This page records a search among 10 crystals that contain titanium for a band gap of 2.00 eV, with a tolerance of 0.10 eV. Each candidate is calculated in turn with r2SCAN in VASP. Earlier calculations provide the mean nearest-neighbour distance for every candidate, shown here.

```
candidate	structure	mean nearest-neighbour distance (Å)
TiVSi	R3m	2.428
CdTiO3	R-3	1.958
HfTi3O8	P2	1.901
Ti4TaW3C4	Cm	2.101
KHf2TiO6	Amm2	2.052
LaYTi2O6	P4/mmm	2.100
Y4Hf2TiSnO14	C2/m	2.075
TiVNiGe	Pmn2_1	2.495
Ti2SiGeO8	Imm2	1.838
Zr2TiTaN2	Amm2	2.154
```

The choice is guided by earlier results for crystals that contain titanium, in which candidates with a larger mean nearest-neighbour distance mostly have a smaller band gap.

The search begins with TiVNiGe, giving 0.00 eV.

Too low, then, so we look for a smaller mean nearest-neighbour distance and pick Zr2TiTaN2 (2.154 Å). The result is 0.00 eV.

The result is too low. Choosing a smaller mean nearest-neighbour distance, we take Ti2SiGeO8, whose mean nearest-neighbour distance is 1.838 Å, and get 1.93 eV.

That makes this the crystal we were after, and the search is complete.